# Finding a crystal with a wanted ionisation energy among films with (100) faces

Which of 13 films with (100) faces has an ionisation energy of 5.69 eV, within 0.08 eV? We calculate the ionisation energy for one candidate at a time with PBEsol+D3 in SIESTA. The structures were relaxed beforehand with PBEsol. The table below shows the band gap of each candidate, as found in earlier calculations.

```
candidate,crystal structure,film,band gap (eV)
AlGaInSb3(100),Imm2,4.4 Å,1.0
ZnCd2SeS2(100),I-4m2,6.1 Å,1.8
CuBiS2(100),Pnma,15.4 Å,0.3
AlB2N3(100),I-4m2,6.8 Å,1.4
Na2MgCl4(100),Pbam,10.3 Å,4.1
GaInO3(100),C2/m,12.7 Å,1.7
Cd5Te3Se2(100),I-4m2,6.7 Å,1.4
CaCdF4(100),C2/m,18.7 Å,4.4
Ga2AsP(100),P-4m2,13.7 Å,0.7
MgZn4S5(100),I-4,8.6 Å,1.8
MgSiN2(100),Pna2_1,7.9 Å,2.3
Mg2HgTe2Se(100),Imm2,9.0 Å,1.7
NaLiAl2Se4(100),C222_1,9.1 Å,1.2
```

Earlier results on films with (100) faces show band gap and ionisation energy rising together in most cases. So a larger band gap points to a higher ionisation energy.

First comes Mg2HgTe2Se(100), with a result of 5.48 eV. Since the value is too low, the next candidate has a larger band gap. That is ZnCd2SeS2(100), with 1.8 eV. Its result is 5.65 eV. This is the crystal we looked for.